Which of 12 crystals that contain sulfur has a band gap of 1.41 eV (tolerance 0.20 eV)? Candidates are evaluated sequentially with HSE06 in VASP. Structural relaxation was performed with PBE before the property calculations.

The following table lists the known mean atomic mass of each candidate.

| candidate | structure | mean atomic mass (u) |
|---|---|---|
| MgS | rock salt | 28 |
| ZnHgSeS | R3m | 94 |
| Cd4Te2SeS | Pmm2 | 102 |
| CaSO4 | F-43m | 23 |
| ScTaPb2S6 | Fm-3m | 83 |
| Pb4SeS3 | R-3m | 125 |
| CaTiSO2 | P4/mmm | 30 |
| SrAlInS4 | Ama2 | 51 |
| Zn4TeSeS2 | P3m1 | 67 |
| Cd3HgSe2S2 | P3m1 | 95 |
| VTl2CS | P-6m2 | 101 |
| TaNbCu2S6 | Pmc2_1 | 59 |

The selection is guided by earlier results for crystals that contain sulfur: in these, the band gap mostly falls as the mean atomic mass rises.

1. Initial candidate: CaSO4, with 6.57 eV.
2. The next candidate, Cd4Te2SeS, has a higher mean atomic mass of 102 u, chosen because the last result was too high. Its result is 0.00 eV.
3. Linear estimate: mean atomic mass of about 85 u. Among the remaining candidates, ScTaPb2S6 (83 u) is nearest and yields 0.81 eV.
4. A linear estimate in mean atomic mass gives about 69 u. The best match left is Zn4TeSeS2 (67 u), with 1.28 eV.

This is the crystal that was sought, and the search ends.